**Searching crystals that contain aluminium for a given shear modulus**

We look among 13 crystals that contain aluminium for one whose shear modulus equals 40.63 GPa to within 2.00 GPa. Each candidate in turn receives a PET-OMAD-S calculation in UPET 0.3.1.

The starting point is the volume per atom of each candidate, which earlier calculations supply as follows.

| candidate | structure | volume per atom (Å³) |
|---|---|---|
| Al2PN | R-3m | 11.826 |
| Al3Ga3As5N | P31m | 20.104 |
| Al2InAs2P | I-4m2 | 23.624 |
| Al2Ag2SeS3 | C2 | 21.459 |
| AlGa3InAs5 | R3m | 23.855 |
| YAlRh3 | cubic perovskite | 17.649 |
| Zr2AlB6 | R-3m | 9.652 |
| Al7Sn | P4/mmm | 17.508 |
| AlIn4Sb5 | I-4m2 | 33.421 |
| Al2GaAsN2 | I-4m2 | 14.112 |
| Al4Ga2Sb3As3 | Cm | 25.714 |
| Al2GaIn3P6 | P1 | 22.713 |
| ZrAl3 | Cu3Au type | 16.880 |

The choice of the next candidate follows a trend seen in earlier results for crystals that contain aluminium: a larger volume per atom mostly comes with a lower shear modulus. The first candidate is Al2GaAsN2, and its shear modulus comes out as 53.89 GPa. The value lies above the target. We therefore choose ZrAl3, with a larger volume per atom of 16.880 Å³, and obtain 58.13 GPa. Contrary to the rule of thumb, ZrAl3 takes us further from the target. The volume per atom alone does not decide the outcome, and the search goes on. We are above the target and move to Al3Ga3As5N, whose volume per atom of 20.104 Å³ is larger. This gives 41.68 GPa. The result meets the target of 40.63 GPa, so this crystal is the one sought.